### Biaxial strain in the (10-10) plane needed for the target volume per atom of Ru (hcp)

The task is to find the biaxial strain in the (10-10) plane giving Ru (hcp) a volume per atom of 13.186 Å³, to within 0.030 Å³. Runs are done with PET-OMAD-S in UPET. Calculations can be run at -1.5, -0.75, 0, +0.75 and +1.5 % and at no other settings.

We start at 0 % and obtain 13.310 Å³. It is known that stretching a crystal usually gives it more volume. With the value too high, the next setting is -1.5 %, and it gives 13.040 Å³. A straight line through the last two runs reaches the target at about -0.69 %. The nearest available setting, -0.75 %, gives 13.175 Å³. The result meets the target of 13.186 Å³ within tolerance, and the search is complete.